This section determines the biaxial strain in the (0001) plane for which WS2 (R3m) has a mean nearest-neighbour distance of 2.397 Å, with a tolerance of 0.001 Å. The calculations were done with tblite 0.8.0 at the GFN1-xTB level. Permitted settings for the runs: -3.6, -2.4, -1.2 and 0 %.

At 0 %, the calculated value is 2.418 Å. Stretching a crystal usually moves its atoms apart, and the value so far is too high. The next run accordingly uses −2.4 % and yields 2.403 Å. A straight line through the last two runs reaches the target at about −3.4 %. The nearest available setting is −3.6 %, which gives 2.397 Å. This is within the tolerance, and the search ends.

A complete list of the runs, in order of execution, follows.

| strain (%) | mean nearest-neighbour distance (Å) |
|---|---|
| 0 | 2.418 |
| −2.4 | 2.403 |
| −3.6 | 2.397 |